The question was at which thickness of a film with (110) faces the minimum direct gap of ZnSe (zinc blende) reaches 2.09 eV, within 0.02 eV. We answered it with PBE calculations in PySCF 2.15.1. All calculations started from structures that had been relaxed with PBEsol. Runs were only possible at 4, 6, 8 and 10 Å.

A first run was made at 8 Å and gave 2.05 eV. The value was below the target. Since the direction was not yet known, we tried 6 Å next and got 2.10 eV. The value was within the tolerance, so we stopped after two runs.